Question: which biaxial strain in the (0001) plane gives Al4Te2SeS (P3m1) a mean nearest-neighbour distance of 2.5325 Å, to within 0.0010 Å? Runs with UPET 0.3.1 at the PET-OMat-S+D3(BJ) level settle it. No setting other than -1.6, -0.8, 0, +0.8 and +1.6 % can be run.

The run at 0 % comes first and gives 2.5194 Å.

The current value is too low. Stretching a crystal usually moves its atoms apart, so +0.8 % is the next choice, and it gives 2.5260 Å.

From a straight line through the last two runs, the estimate is +1.59 %. The run at +1.6 %, nearest to it, gives 2.5327 Å.

This lies close enough to the target of 2.5325 Å, and the search is complete after three runs.